At which strain along [0001] under uniaxial stress the volume per atom of LuAuSi (P-6m2) reaches 18.70 Å³, within 0.01 Å³, is determined below by a series of PBEsol calculations in GPAW. The available runs are restricted to the settings 0, +0.75, +1.5 and +2.25 %.

Starting at 0 %, the calculation returns 18.62 Å³. It is known that stretching a crystal usually gives it more volume. With the present value too low, the appropriate next setting is +1.5 %, and it gives 18.79 Å³. The last two results, joined by a straight line, reach the target at roughly +0.71 %. At +0.75 %, the nearest available setting, the result is 18.70 Å³. This lies within the tolerance, and the search is complete after three runs.

Listed in chronological order, the runs were as follows.

```
strain (%)  volume per atom (Å³)
0                          18.62
1.5                        18.79
0.75                       18.70
```